This search fixes the pressure for which KAgBr2 (P-3m1) reaches a band gap of 2.12 eV, give or take 0.01 eV. Calculations: PBEsol, GPAW. We can run the calculations only at 0, 1, 2 and 3 GPa.

We begin with 2 GPa, which yields 2.21 eV.

Above target, direction unknown. Second run at 0 GPa: 2.12 eV. The result falls within the tolerance, and the search ends.